**A search for a given density among crystals that contain hydrogen**

Task: among 12 crystals that contain hydrogen, find one with a density of 1.46 g/cm³, within 0.04 g/cm³. Each candidate is calculated separately with HSE06+D3 in VASP. The following table gives the mean atomic mass, which is known in advance for all candidates:

| candidate | mean atomic mass (u) |
|---|---|
| ZnH6C2 (P2_1/c) | 10.6 |
| CdH6C2 (P2_1/c) | 15.8 |
| H2SeC4N (P2_1/c) | 17.9 |
| PTeH2C8F3 (P-1) | 20.9 |
| H5C5SN3 (P-1) | 9.9 |
| H4SeC7 (Pbca) | 13.9 |
| H4SeCN2 (P2_1/c) | 15.4 |
| HgH6C2 (P2_1/c) | 25.6 |
| SiH3F (P2_1/c) | 10.0 |
| AsH2C8SF3 (P-1) | 17.5 |
| H3C4S (P2_1/c) | 10.4 |
| H4CSN2 (Pnma) | 9.5 |

Earlier results for crystals that contain hydrogen show that those with a higher mean atomic mass mostly have a higher density, and this guides the choice.

The search begins with H2SeC4N, whose density is 2.30 g/cm³.

With the value above the target, ZnH6C2 is chosen for its lower mean atomic mass of 10.6 u. It yields 1.76 g/cm³.

That is too high, so the next candidate should have a lower mean atomic mass: H4CSN2, with 9.5 u. It gives 1.45 g/cm³.

Since the result lies within the tolerance, the search is over and this crystal is the one sought.